Candidates among films with (100) faces for a wanted ionisation energy

The target was an ionisation energy of 5.625 eV, within 0.200 eV. The candidates were 13 films with (100) faces. I calculated one at a time, with PBE+D3(BJ) in SIESTA 5.4.2. All crystal structures come from an earlier relaxation with PBE. The table lists the band gap of every candidate. These values come from earlier calculations.

| candidate | crystal structure | film | band gap (eV) |
|---|---|---|---|
| ZnCd2Te3(100) | I-4m2 | 4.6 Å | 2.226 |
| GeO2(100) | rutile | 11.2 Å | 1.580 |
| SiGeO4(100) | P2_1 | 8.8 Å | 4.075 |
| ZnSiN2(100) | Pna2_1 | 5.3 Å | 2.315 |
| Ga2TeS2(100) | I4_1md | 14.5 Å | 1.788 |
| Rb2S3(100) | Cmc2_1 | 7.6 Å | 1.717 |
| InAlN2(100) | Pna2_1 | 8.6 Å | 1.024 |
| K4I2O(100) | I4/mmm | 10.7 Å | 1.451 |
| B2Te5(100) | I4/m | 16.0 Å | 0.590 |
| Al3Ga2As5(100) | I-4m2 | 6.1 Å | 0.355 |
| Al2Ga3Sb5(100) | I-4m2 | 4.4 Å | 1.116 |
| MgZnO2(100) | Pmn2_1 | 5.0 Å | 2.340 |
| ZnCd2Se3(100) | I-4m2 | 8.5 Å | 1.608 |

I chose by band gap. In earlier results for films with (100) faces, crystals with a larger band gap mostly have a higher ionisation energy.

First up was ZnSiN2(100). The result was 5.336 eV. The value was too low, so the next candidate needed a larger band gap. MgZnO2(100) has 2.340 eV. Its result was 5.524 eV. That matches 5.625 eV within the tolerance. This is the one. It took two runs.